Which of 9 crystals that contain aluminium reaches an elastic constant C12 of 21.0 GPa, within 5.0 GPa? To answer this, the elastic constant C12 is calculated with revPBE in GPAW 26.7.0, one candidate after another. Earlier calculations have already provided the volume per atom for every candidate, and these values are collected below.

```
candidate    structure  volume per atom (Å³)
Al2SbAs           P3m1                27.217
GaAlAs2           P3m1                24.220
InAlSb2          P-4m2                33.576
VAlFe2         Heusler                11.872
AlN        zinc blende                10.888
GaAlP2            P3m1                21.456
Al2SbAs          P-4m2                27.168
AlSb          wurtzite                30.644
AlFe2Mo        Heusler                12.718
```

Among crystals that contain aluminium, a larger volume per atom has mostly gone together with a lower elastic constant C12 in earlier results, which provides a guide for the search. Starting with GaAlAs2, the calculation gives an elastic constant C12 of 39.5 GPa. Because the value exceeds the target, Al2SbAs (P-4m2) is tried next, since its volume per atom of 27.168 Å³ is larger. It returns 20.2 GPa. It follows that this is the crystal being looked for, found after two runs.